This search goes through 17 films that contain tin one at a time, calculating the surface energy with rigid-ion Morse in LAMMPS, until one reaches 1.77 J/m² within 0.06 J/m².

The table gives the mean nearest-neighbour distance of each candidate, taken from earlier calculations.

```json
[
  {"candidate": "MgSnO3(0001)", "crystal structure": "R-3", "film": "9.5 Å", "mean nearest-neighbour distance (Å)": 2.0037},
  {"candidate": "Ca2SnO4(010)", "crystal structure": "Pbam", "film": "9.7 Å", "mean nearest-neighbour distance (Å)": 2.1106},
  {"candidate": "Sr2TiSnO6(100)", "crystal structure": "P4/mbm", "film": "8.5 Å", "mean nearest-neighbour distance (Å)": 2.0372},
  {"candidate": "Mg2Sn3O8(100)", "crystal structure": "C2/m", "film": "9.9 Å", "mean nearest-neighbour distance (Å)": 1.9965},
  {"candidate": "CaSnO3(0001)", "crystal structure": "R-3", "film": "5.1 Å", "mean nearest-neighbour distance (Å)": 2.0847},
  {"candidate": "Ti2GeSnO8(010)", "crystal structure": "Immm", "film": "9.8 Å", "mean nearest-neighbour distance (Å)": 1.8921},
  {"candidate": "ZnSnO3(0001)", "crystal structure": "R-3", "film": "9.4 Å", "mean nearest-neighbour distance (Å)": 1.9894},
  {"candidate": "MgSn2O5(001)", "crystal structure": "Cmcm", "film": "15.3 Å", "mean nearest-neighbour distance (Å)": 1.9718},
  {"candidate": "Sc2SnO5(001)", "crystal structure": "Cmcm", "film": "15.7 Å", "mean nearest-neighbour distance (Å)": 2.0141},
  {"candidate": "SnO2(010)", "crystal structure": "Pbcn", "film": "8.7 Å", "mean nearest-neighbour distance (Å)": 1.9776},
  {"candidate": "Ba2SnO4(001)", "crystal structure": "I4/mmm", "film": "19.9 Å", "mean nearest-neighbour distance (Å)": 2.2598},
  {"candidate": "ZnSn2O5(001)", "crystal structure": "Cmcm", "film": "15.4 Å", "mean nearest-neighbour distance (Å)": 1.9651},
  {"candidate": "Si2SnO6(001)", "crystal structure": "C2/c", "film": "5.1 Å", "mean nearest-neighbour distance (Å)": 1.6530},
  {"candidate": "Li2SnO3(100)", "crystal structure": "Cmc2_1", "film": "5.0 Å", "mean nearest-neighbour distance (Å)": 1.9034},
  {"candidate": "Sr2SnO4(110)", "crystal structure": "Cmce", "film": "13.0 Å", "mean nearest-neighbour distance (Å)": 2.1488},
  {"candidate": "GeSnO4(010)", "crystal structure": "Cmmm", "film": "6.6 Å", "mean nearest-neighbour distance (Å)": 1.8820},
  {"candidate": "Sr2ZrSnO6(100)", "crystal structure": "I4/m", "film": "5.8 Å", "mean nearest-neighbour distance (Å)": 2.0977}
]
```

The choice is guided by earlier results for films that contain tin: in these, a larger mean nearest-neighbour distance usually comes with a lower surface energy.

We began with Sc2SnO5(001), which gives 1.38 J/m². That is too low, so next is a crystal with a smaller mean nearest-neighbour distance: Li2SnO3(100), at 1.9034 Å. It gives 0.70 J/m². The result for Li2SnO3(100) moved away from the target, against the rule of thumb, so the mean nearest-neighbour distance is not all that counts. The search continues. Since the value falls short, we chose Si2SnO6(001), with a smaller mean nearest-neighbour distance of 1.6530 Å, and obtained 2.08 J/m². The result is above the target, so we moved to GeSnO4(010), whose mean nearest-neighbour distance is larger at 1.8820 Å. It gives 1.78 J/m². This is the crystal sought, so the search ends here.